# Screening films with (10-10) faces by maximum atomic spin moment

We calculate the maximum atomic spin moment of 9 films with (10-10) faces one after the other with PBEsol in GPAW, until a value lies within 0.060 μB of 3.409 μB. The candidates and their mean nearest-neighbour distances, as obtained in earlier calculations, are as follows.

```
candidate       crystal structure    film  mean nearest-neighbour distance (Å)
CrFeTe2(10-10)              P-3m1  13.9 Å                                2.576
CoPdSn2(10-10)              P-3m1   3.4 Å                                2.516
CrTe(10-10)             NiAs type   3.5 Å                                2.748
FeCo(10-10)                  R-3m   4.3 Å                                2.354
CrPtTe4(10-10)              P-3m1  13.7 Å                                2.631
NbFe2(10-10)             P6_3/mmc   8.1 Å                                2.441
MnBi(10-10)             NiAs type   3.7 Å                                2.751
Co2Cu(10-10)                P-3m1  10.7 Å                                2.392
MnZnSe2(10-10)              P-3m1  13.0 Å                                2.609
```

Earlier results for films with (10-10) faces show that those with a larger mean nearest-neighbour distance mostly have a larger maximum atomic spin moment. This guides the choice of candidates.

Candidate 1, Co2Cu(10-10), yields 1.799 μB. The result falls short of the target. Moving to a larger mean nearest-neighbour distance, we take CrPtTe4(10-10) (2.631 Å), which gives 2.704 μB. Too low. Next is CrTe(10-10), whose mean nearest-neighbour distance is larger at 2.748 Å. Result: 3.397 μB. With this result the crystal in question is found, after three runs.